For CaZn2Cu3 (Cmmm), we look for the strain along [100] under uniaxial stress that gives a transverse strain of 0.63 %, accepting a deviation of 0.09 %. The runs are done with GPAW at the r2SCAN level. Keep in mind that calculations are possible at -3, -1.5, +1.5 and +3 % and at no other settings.

Run 1 is made at +3 %. Result: -0.78 %. Known from physics: a crystal that is stretched in one direction usually shrinks across it. With the current value too low, the search moves to -1.5 % and obtains 0.42 %. The last step went the right way but not far enough. We go further, to -3 %, and obtain 0.89 %. The search ends without a match. The settings -3 % and -1.5 % are neighbours, and the target of 0.63 % lies between their results, but neither result is within the tolerance. The closer of the two is -1.5 %, with 0.42 %. A straight line between the two results reaches the target at about -2.2 %.